We want the transverse strain of In4As2PN (Pm) to come to 0.7 %, within 0.1 %, by changing the strain along [010] under uniaxial stress. Calculations with PBEsol+D3 in SIESTA show when it does. The choice is limited to -2.4, -1.2, +1.2 and +2.4 %, the only settings at which runs can be made.

Start with +1.2 %: the result is -0.4 %.

Because a crystal that is stretched in one direction usually shrinks across it, a value that is too low points to -1.2 %. That run gives 0.4 %.

A linear estimate from the last two runs points to about -2.1 %, so we run at -2.4 %, the closest setting, and get 0.7 %.

This meets the target within the tolerance, and the search ends.